# Finding the biaxial strain in the (0001) plane that gives V3BiSb (R-3m) a chosen mean nearest-neighbour distance

Here we search for the biaxial strain in the (0001) plane that brings the mean nearest-neighbour distance of V3BiSb (R-3m) to 2.677 Å, to within 0.001 Å. Each trial is a calculation with r2SCAN in VASP 6.6.1. Only -0.5, 0, +0.5 and +1 % are available as settings for the runs, and any answer must be chosen from among them.

To get started, we calculate at 0 % and obtain 2.682 Å. With a value that is too high, we can use what physics tells us to pick the next setting. In this case stretching a crystal usually moves its atoms apart, which points toward -0.5 %, and that setting gives 2.676 Å. The result lies within the tolerance, which means the search is finished. Reaching 2.677 Å took two runs.